Finding a crystal of the desired minimum direct gap among crystals with the rock-salt structure

The search covered 9 crystals with the rock-salt structure, and the aim was a minimum direct gap of 4.4 eV, within 0.2 eV. The minimum direct gap was obtained for each candidate in turn with PBEsol0 in PySCF. The calculations started from structures that had already been relaxed with PBEsol. The mean atomic mass of each candidate was already known and is listed in the following table.

| candidate | mean atomic mass (u) |
|---|---|
| LiH | 4.0 |
| LiCl | 21.2 |
| BaTe | 132.5 |
| AlN | 20.5 |
| SrTe | 107.6 |
| LiI | 66.9 |
| LiBr | 43.4 |
| PbSe | 143.1 |
| LiF | 13.0 |

For crystals with the rock-salt structure, earlier work had found that the minimum direct gap tended to be smaller when the mean atomic mass was higher. This served as a guide in choosing candidates.

Starting with LiF, the calculation gave 12.1 eV. As the value was above the target, BaTe was calculated next, having a higher mean atomic mass, 132.5 u. It gave 3.2 eV. By a linear estimate through the last two results, the target lay at a mean atomic mass of about 116.4 u. Of those not yet calculated, SrTe, at 107.6 u, came closest. It gave 3.9 eV. Since the result was too low, the search moved to LiI, a crystal with a lower mean atomic mass of 66.9 u. Its value was 6.0 eV. After four runs, the search was brought to a close with no crystal found. The results gathered up to that point, read according to the guiding rule, placed the mean atomic mass of the sought crystal between 66.9 u and 107.6 u. No remaining candidate had a value in that interval, and the closest result had been 3.9 eV for SrTe.